At what shear strain between [0001] and [11-20] does the mean nearest-neighbour distance of LaAlO3 (R-3c) come to 2.0269 Å, give or take 0.0005 Å? This search answers the question with PET-OMat-S calculations run in UPET. Runs are available at 0, +1.5, +3 and +4.5 % and at no other settings.

The first run, at +1.5 %, gives 2.0285 Å. Since the result is above the target and one run gives no direction, we add a run at +4.5 %, which yields 2.0259 Å. The linear estimate from the last two runs is about +3.3 %. The nearest setting we can use is +3 %, and it gives 2.0271 Å. With this result inside the tolerance, we stop after three runs.